Which of 12 crystals that contain titanium has a shear modulus of 77.0 GPa, to within 5.0 GPa? We calculate the shear modulus one candidate at a time with PET-OMat-S in UPET.

The mean nearest-neighbour distance of each candidate is known from previous calculations and is given in the table.

| candidate | mean nearest-neighbour distance (Å) |
|---|---|
| TiAl5Co (P4/mmm) | 2.5315 |
| Ti2NbAl8 (Cm) | 2.7232 |
| TiRuPb2O6 (P4/mmm) | 2.1366 |
| TiGaSb (Fdd2) | 2.7733 |
| TiTaVC3 (I4mm) | 2.1042 |
| Ti2GaRh (Pmmm) | 2.7384 |
| Ti2Nb2VN5 (I4mm) | 2.1153 |
| Ti3MoCN (Imm2) | 2.0443 |
| Y3TiN4 (Cmmm) | 2.3047 |
| Ti2NiRuSi2 (P2_1/m) | 2.4370 |
| TiNbCo4 (Pmma) | 2.4813 |
| ScTiB4 (Immm) | 2.0011 |

In earlier results for crystals that contain titanium, a larger mean nearest-neighbour distance usually came with a lower shear modulus. The search makes use of this.

Our first choice is TiGaSb, with a result of 56.4 GPa.

We need a higher value, so we choose Ti2NbAl8 with its smaller mean nearest-neighbour distance of 2.7232 Å. It gives 75.7 GPa.

This is the crystal we were after, which ends the search after two runs.